Search among crystals of four elements for a given mean nearest-neighbour distance

Goal: which of 13 crystals of four elements has a mean nearest-neighbour distance of 2.8603 Å, within 0.0300 Å? Mean nearest-neighbour distance calculated one candidate at a time, with HSE06 in VASP.

Each candidate's mean atomic mass is already available. Here it is.

| candidate | mean atomic mass (u) |
|---|---|
| CaSn2PbO6 (P4/mmm) | 58 |
| LiInCd2Se4 (I-42m) | 83 |
| Zn2GaPN4 (I-4) | 36 |
| MgSnSbP (I2_12_12_1) | 74 |
| GaInAg2O4 (P2/m) | 58 |
| Al4GaAsP4 (Cm) | 38 |
| Mg2AlCuTe4 (I-42m) | 81 |
| LaYGa2O6 (R32) | 46 |
| B8SbAsP6 (Amm2) | 29 |
| MgZrTlIr (F-43m) | 128 |
| Mg5TeSeS3 (Cm) | 42 |
| Cu4SiGeS6 (P1) | 46 |
| ZnSiSbP (I2_12_12_1) | 62 |

Among crystals of four elements, earlier results link a higher mean atomic mass to a larger mean nearest-neighbour distance in most cases. The choice follows this.

Began with Cu4SiGeS6, which gives 2.1982 Å. This is below the target, so a crystal with a higher mean atomic mass is next: Mg2AlCuTe4, with 81 u. It gives 2.6731 Å. Too low a result points to a higher mean atomic mass, and LiInCd2Se4, at 83 u, is calculated next, yielding 2.5942 Å. LiInCd2Se4 breaks the trend. Cannot rely on mean atomic mass alone. Search goes on. Under target, so higher mean atomic mass next. Candidate MgZrTlIr, mean atomic mass 128 u. Result: 2.8662 Å. This crystal is the one we wanted. Search done after four runs.